Task: among 8 crystals with the Heusler structure, find one with a lattice parameter a of 5.671 Å, within 0.020 Å. I compute one candidate at a time, using PBE in GPAW. The mean atomic mass of each candidate is already known:

```
candidate,mean atomic mass (u)
AlFe2Mo,58.7
Al2CuAg,56.3
LiGa2Pt,85.4
LiIn2Ir,107.2
ZnCo2C,48.8
LiGa2Ni,51.3
MnRh2Si,72.2
LiGa2Pd,63.2
```

For crystals with the Heusler structure, I know from earlier results that the lattice parameter a is mostly larger when the mean atomic mass is higher. I pick candidates accordingly. First candidate: Al2CuAg. Result: 6.246 Å. That is above the target. Next is ZnCo2C, with a lower mean atomic mass of 48.8 u. Result: 5.400 Å. The last two results, joined by a straight line, point to a mean atomic mass of about 51.2 u. I pick LiGa2Ni, at 51.3 u, and get 5.935 Å. I made three runs in total and found nothing. Judging by those results and the search rule, the wanted mean atomic mass lies between 48.8 u and 51.3 u. I have no untried candidate there. The closest I got was 5.935 Å, for LiGa2Ni.